This brief looks for the biaxial strain in the (001) plane at which ScTaPb2O6 (Amm2) has a mean nearest-neighbour distance of 2.0555 Å, to within 0.0004 Å. The calculations use PET-OMat-S and are run with UPET. For reference, the available settings are -2, -1, 0, +1 and +2 %, and no others.

We begin at 0 %, which gives 2.0580 Å. A value that is too high calls for a change of setting, and stretching a crystal usually moves its atoms apart. The next choice is −2 %, with a result of 2.0533 Å. A linear estimate based on the two most recent runs points to about −1.1 %. Running at the nearest setting, −1 %, gives 2.0557 Å. The value is now close enough to 2.0555 Å, and the search ends after three runs.